# Searching crystals that contain phosphorus for a crystal with a given band gap

Our aim is a crystal with a band gap of 2.28 eV, within 0.05 eV, among 12 crystals that contain phosphorus. We calculate candidates one after the other with HSE06@PBE in GPAW. The crystal structures come from an earlier relaxation with PBEsol. Each candidate comes with a known mean atomic mass, listed below.

\begin{tabular}{lr}
\hline
candidate & mean atomic mass (u) \\
\hline
Al4Ga2As5P (P3m1) & 54 \\
AlGaBP3 (P3m1) & 33 \\
BeGeP2 (I-42d) & 36 \\
Al3Ga3As4P2 (Cm) & 54 \\
B4Sb2AsP (P-42m) & 49 \\
RbAu3PI (P3m1) & 139 \\
Mg3SiGe2P3N3 (P31m) & 32 \\
AlGaIn2P4 (P-42m) & 56 \\
NaLaZn3CdP4 (Pm) & 59 \\
SnPI (Cm) & 92 \\
Al5GaP6 (Cm) & 33 \\
Al6Sb3AsP2 (Cm) & 55 \\
\hline
\end{tabular}

Among crystals that contain phosphorus, a higher mean atomic mass mostly goes with a smaller band gap, according to earlier results. The search uses this to pick candidates.

1. Our first calculation, for BeGeP2, yields a band gap of 1.50 eV.
2. To bring the value up, we take Mg3SiGe2P3N3, a crystal with a lower mean atomic mass of 32 u. The result is 2.31 eV.

This crystal meets the criterion, and the search closes.